Aim: the pressure that brings the lattice parameter c of Ta3AlCo6Ir2 (Cm) to 8.190 Å, within 0.006 Å. Method: vdW-DF-C09 in SIESTA. The protocol allows runs at 0, 3, 6 and 12 GPa and at no other settings.

I start at 6 GPa. The result is 8.162 Å. So far the value is too low. It is known that pressure usually shortens the lattice parameters. I therefore choose 0 GPa as the next setting and obtain 8.223 Å. Drawing a straight line through the last two runs puts the target at roughly 3.2 GPa. I take 3 GPa, the nearest available, and get 8.191 Å. That meets the target of 8.190 Å within the tolerance, and the search ends after three runs.